The task here is to find, among 16 crystals of two elements, a crystal whose mean nearest-neighbour distance is 1.6148 Å within 0.0600 Å. Each candidate is calculated in turn with PBE in the unnamed code. For every candidate we already know the mean atomic mass, as given in the following table.

\begin{tabular}{lrr}
\hline
candidate & structure & mean atomic mass (u) \\
\hline
NdSe & rock salt & 112 \\
VO2 & I4\_1/amd & 28 \\
Ga2O3 & Cmcm & 37 \\
SnC7 & R3 & 25 \\
SiGe3 & P-4m2 & 61 \\
SiO2 & P6\_3/mmc & 20 \\
InPt3 & Cu3Au type & 175 \\
RuGe & CsCl type & 87 \\
NiSi & CsCl type & 43 \\
InBi & NiAs type & 162 \\
Zn3P2 & Pn-3m & 52 \\
WO2 & P4\_2/mnm & 72 \\
In2Te3 & Imm2 & 122 \\
Ba3Sr & Fm-3m & 125 \\
MnF2 & rutile & 31 \\
NbW & P4/mmm & 138 \\
\hline
\end{tabular}

The search is guided by a trend seen in earlier results for crystals of two elements, namely that those with a higher mean atomic mass mostly also have a larger mean nearest-neighbour distance.

Our first calculation is for Ba3Sr, and the result is 4.2931 Å.

Since the value is too high, we choose SiO2, which has a lower mean atomic mass of 20 u. The calculation yields 1.6152 Å.

With this value inside the tolerance, the search is complete after two runs, and this crystal is the one sought.